We sought the pressure at which the density of BaSnN3 (cubic perovskite) reaches 6.33 g/cm³ to within 0.02 g/cm³, using PBE calculations in VASP. Runs are available at 0, 1.5, 3 and 6 GPa and at no other settings.

The first run was performed at 0 GPa and gave 6.25 g/cm³.
The current result was too low, and given that pressure raises the density, the appropriate next setting was 1.5 GPa. This run returned 6.33 g/cm³.
With this value inside the tolerance, the search was concluded.